Tuning the minimum direct gap of AlN (wurtzite) by biaxial strain in the (0001) plane

Runs with LDA in Elk determine at which biaxial strain in the (0001) plane the minimum direct gap of AlN (wurtzite) comes to 4.17 eV, within 0.02 eV. Structures were relaxed beforehand with PBE. Runs are possible only at the following settings: -1.5, -1, -0.5 and 0 %.

A first run at 0 % yields 4.07 eV. The result of the first run, made at an end of the range, is too low. Only settings on one side are left, and -1 % comes next, giving 4.27 eV.

A linear estimate through the last two results gives about -0.50 %. Nearest available is -0.5 %: 4.17 eV. This is within the tolerance. The search is complete after three runs.